In this exercise, the entropy at 298 K of 10 crystals of space group P-43m is calculated one candidate at a time, using PET-OMAD-S in UPET, until one comes within 1.00 J/(K·mol of atoms) of 32.22 J/(K·mol of atoms). For every candidate, the mean atomic mass is already known and is given in the following table.

\begin{tabular}{lr}
\hline
candidate & mean atomic mass (u) \\
\hline
InB3As4 & 55.9 \\
Ga4As3P & 66.8 \\
InB3N4 & 25.4 \\
Na7LiSe4 & 40.3 \\
GaAl3As4 & 56.3 \\
Cu4I3Cl & 83.8 \\
Cd4Te3S & 108.1 \\
SiC7 & 14.0 \\
GaIn3Sb4 & 112.7 \\
InB3P4 & 33.9 \\
\hline
\end{tabular}

In earlier results for crystals of space group P-43m, crystals with a higher mean atomic mass have usually had a higher entropy at 298 K. The search makes use of this trend.

For InB3P4, the first candidate, the calculated entropy at 298 K is 16.70 J/(K·mol of atoms). The value lies below the target, and the next choice is therefore Ga4As3P, with a higher mean atomic mass of 66.8 u. Its result is 32.02 J/(K·mol of atoms). That is within the tolerance, so the search ends here after two runs.